At what isotropic strain does the pressure of Pd (fcc) come to -5.3 GPa, within 1.0 GPa? To find out, we ran PBEsol calculations in the unnamed code at several settings. The calculations can only be carried out at -3, -2.5, -2, -1.5, -1, -0.5, +1, +1.5, +2, +2.5 and +3 %, so the answer has to come from among these settings.

Starting from -3 %, the result is 23.7 GPa. Our current value is too high. Physics points the way here: compressing the lattice raises the pressure. Following that, we moved to -0.5 % and obtained 3.2 GPa. A linear estimate based on the last two runs suggests about +0.54 %, so the next run is at +1 %, which comes out at -5.6 GPa. With that, the result sits within the tolerance of the target, and the search closes after three runs.